Our question concerns SnPb2TeS2 (Immm): what biaxial strain in the (001) plane brings its mean nearest-neighbour distance to 2.9839 Å, give or take 0.0020 Å? To find out, we run PBE calculations in VASP. For this task, the runs have been set up at -4.5, -3, -1.5 and 0 % and at no other settings.

We begin with a run at -4.5 %, which gives 2.9491 Å. Since the value is too low and stretching a crystal usually moves its atoms apart, there is no need to test settings on the other side. The next run, at -1.5 %, produces 2.9837 Å. This result is within the tolerance, which completes the search.